The question here is which of the 10 crystals that contain oxygen comes to a minimum direct gap of 4.69 eV, to within 0.20 eV. Calculations are done one candidate at a time, with GLLB-SC in GPAW 26.7.0. All structures were relaxed with PBE+D3(BJ) in an earlier step, and were not relaxed again for these calculations. The table below gives the known mean atomic mass for every candidate.

| candidate | structure | mean atomic mass (u) |
|---|---|---|
| ZrP2H2O6 | P-3m1 | 22.83 |
| SrZrBr2O2 | P4mm | 61.77 |
| SnO | Pmn2_1 | 67.35 |
| AlH3O3 | P2_1/c | 11.14 |
| Li2TeO3 | C2/c | 31.58 |
| ZrMo2O8 | P-3m1 | 37.37 |
| HfO2 | CdI2 type | 70.16 |
| SiO2 | I4/mcm | 20.03 |
| Hg3B2O6 | R-3c | 65.40 |
| WO2 | P6_3/mmc | 71.95 |

The choice was guided by earlier results for crystals that contain oxygen: where the mean atomic mass is higher, the minimum direct gap is mostly smaller. First candidate: Li2TeO3, 5.54 eV. To bring the value down, a candidate with a higher mean atomic mass is needed. SrZrBr2O2, whose mean atomic mass is 61.77 u, gives 4.81 eV. SrZrBr2O2 meets the target with 4.81 eV, after two runs.